### The maximum zone-centre phonon frequency without LO shift of crystals that contain gallium and the search for a match

There are 12 crystals that contain gallium to choose from. We want one with a maximum zone-centre phonon frequency without LO shift of 597.96 cm⁻¹, give or take 10.00 cm⁻¹. Each candidate is calculated in turn with GFN1-xTB in tblite 0.8.0. Earlier calculations supply one number per candidate: its volume per atom. The table gives these numbers.

```
candidate	structure	volume per atom (Å³)
Ga6SbAs5	P3m1	24.9
Ga2In2SbAs3	P3m1	26.6
AlGa4As3P2	I-4m2	22.9
Al3Ga2As5	R3m	22.6
Ga5SbAs6	Pmm2	24.9
YGa5N6	Cm	12.7
Ga7BAs8	Pm	22.4
AlGa3In2P6	Cm	21.1
Al3Ga2As2P3	R3m	22.1
Ga5InAs5N	P3m1	22.1
Ga4SbAs2P	Cm	24.8
Al3GaIn3P7	R3m	23.6
```

Among crystals that contain gallium, a larger volume per atom mostly goes with a lower maximum zone-centre phonon frequency without LO shift, according to earlier results. The search uses this to pick the next candidate.

The search begins with Ga4SbAs2P. The calculation gives 301.48 cm⁻¹. That falls short. Next is YGa5N6, whose volume per atom is smaller at 12.7 Å³. The calculation yields 593.77 cm⁻¹. This is the crystal the search was looking for.